### Identifying crystals that contain selenium with a target band gap

Using VASP at the B3LYP level, we calculate the band gap of 12 crystals that contain selenium one at a time until a value of 3.14 eV, within 0.10 eV, is found. The geometries used here were obtained from earlier relaxations with PBEsol. The candidates and their known values of the mean atomic mass are given in the following table.

| candidate | mean atomic mass (u) |
|---|---|
| ZnHgTeSe (R3m) | 118 |
| Zn3Te2Se (I-4m2) | 88 |
| Cd5Se2S3 (R3m) | 82 |
| BeCd2Te2Se (I-4m2) | 95 |
| Hg4TeSeS2 (P-4m2) | 134 |
| Li4H4SeSO10 (P1) | 15 |
| CdHg2Te2Se (P3m1) | 141 |
| Mg2Zn3Se2S3 (R3m) | 50 |
| Zn2SeS (P-4m2) | 60 |
| OsSe2 (Pnnm) | 116 |
| MgPb2Se3 (P-3m1) | 113 |
| Sn2SeS3 (R-3m) | 69 |

The choice of candidates is guided by the observation, from earlier results for crystals that contain selenium, that a higher mean atomic mass tends to coincide with a smaller band gap.

For the first candidate, MgPb2Se3, the calculated band gap is 1.36 eV.

As this falls short of the target, a crystal with a lower mean atomic mass is chosen next: Sn2SeS3, with 69 u, which gives 1.83 eV.

Since the result lies below the target, the next candidate should have a lower mean atomic mass. The choice is Mg2Zn3Se2S3 (50 u), giving 3.39 eV.

The last two results, joined by a straight line, point to a mean atomic mass of about 53 u. Among the candidates left, Zn2SeS is nearest, with 60 u, and gives 3.17 eV.

This crystal thus satisfies the target, and the search ends after four runs in total.